We want the density of Ge11Sn5 (Pm) to be 5.345 g/cm³, within 0.010 g/cm³, and vary the biaxial strain in the (001) plane to get there. The calculations use PBEsol in VASP 6.6.1. The available settings are -0.8, 0, +0.8 and +1.6 %. Runs at other values are not possible.

At 0 % the result is 5.480 g/cm³.

The value so far is too high. Since stretching a crystal usually lowers its density, the next setting should lie on the side that corrects this, so the next run uses +1.6 %. It gives 5.341 g/cm³. This is within the tolerance, so the search stops here.